The question is which biaxial strain in the (100) plane brings the density of ZrTi2N2O (I4mm) to 5.89 g/cm³, within 0.01 g/cm³. Each run uses MACE-MPA-0 in MACE. Runs can be made at 0, +0.5, +1 and +1.5 % and at no other settings.

At 0 %, the result is 5.91 g/cm³. Because stretching a crystal usually lowers its density, a value that is too high points to +0.5 %. That setting gives 5.89 g/cm³. The result lies within tolerance, and the search is complete after two runs.